To find the pressure that gives CdH6C2 (P2_1/c) a volume per atom of 9.981 Å³ (within 0.100 Å³), I ran the unnamed code with r2SCAN+D3(BJ) at several settings. The calculations can only be done at 0, 2, 4 and 6 GPa, so those are the values to pick from.

The starting point was 2 GPa, which gave 8.767 Å³. So far the value is too low. Since pressure lowers the volume per atom, the next setting should be 0 GPa. It gives 9.986 Å³. This lies within the tolerance of the target. The search took two runs. Between the runs, an interpolation puts exactly 9.981 Å³ near 0.01 GPa.